Tuning the static permittivity of ZrHfO4 (Pc) by biaxial strain in the (001) plane

Here we look for the biaxial strain in the (001) plane at which the static permittivity of ZrHfO4 (Pc) equals 23.18, within 0.10, based on r2SCAN calculations in the unnamed plane-wave code. Runs are available only at the following settings: -1, -0.5, 0, +0.5 and +1 %.

The first calculation is done at -1 % and comes out at 22.67. A first run at the edge of the range gave too low a value. There is nothing further out to try, so the search moves inward to 0 %, which yields 23.60. Drawing a straight line through the last two results puts the target near -0.45 %. The closest setting on offer is -0.5 %, and it gives 23.11. The result lies within the tolerance, and the search is finished.